Using GPAW with r2SCAN, I searched for the strain along [001] under uniaxial stress at which the mean nearest-neighbour distance of AlCu (P-1) comes to 2.4361 Å, within 0.0010 Å. The settings we could run are -2, -1, 0, +1 and +2 %. Nothing in between was computed.

Starting at 0 % gives 2.4542 Å. Stretching a crystal usually moves its atoms apart. Given that the value is too high, -1 % is the sensible next setting, and it gives 2.4448 Å. The last two runs, joined by a straight line, hit the target at roughly -1.9 %. -2 % is the nearest setting I can use, and it gives 2.4362 Å. Close enough to the target of 2.4361 Å. Done after three runs.